# Share of Sc replaced by Al as a control parameter for the band gap of Y2Sc3InN6 (C2/m)

For Y2Sc3InN6 (C2/m), the share of Sc replaced by Al required to bring the band gap to 1.235 eV, within 0.050 eV, was established by a series of r2SCAN calculations with VASP. No runs are possible at settings other than 0, 33.3, 66.7 and 100 %.

The search was started at 0 %, where 0.985 eV was found. The first run was performed at an end of the range of settings and fell short of the target. The remaining candidates therefore lay on one side only, and the calculation was repeated with 33.3 %, giving 1.241 eV. The deviation from the target of 1.235 eV is smaller than the tolerance, and the search was stopped at this point. Interpolation between the runs places a value of exactly 1.235 eV at about 32.5 %.